The Fermi velocity of ZrCu (CsCl type) should come to 2.953 ×10⁵ m/s, within 0.007 ×10⁵ m/s. I search over the biaxial strain in the (111) plane, with r2SCAN in VASP 6.6.1. All structures had been relaxed with PBEsol first. Only -2, -1, 0, +1 and +2 % can be computed, so I stay with those.

Starting point -1 %. Result: 2.974 ×10⁵ m/s. The value is too high, and one run gives no direction. Second run at +1 %: 2.893 ×10⁵ m/s.

The results at -1 % and +1 % bracket the target. At 0 %, between them, I get 2.937 ×10⁵ m/s. There is no setting to report. The target sits between the results for the adjacent settings -1 % and 0 %, and neither is close enough. Of the two, 0 % is closer (2.937 ×10⁵ m/s). On a straight line between them, 2.953 ×10⁵ m/s corresponds to about -0.4 %.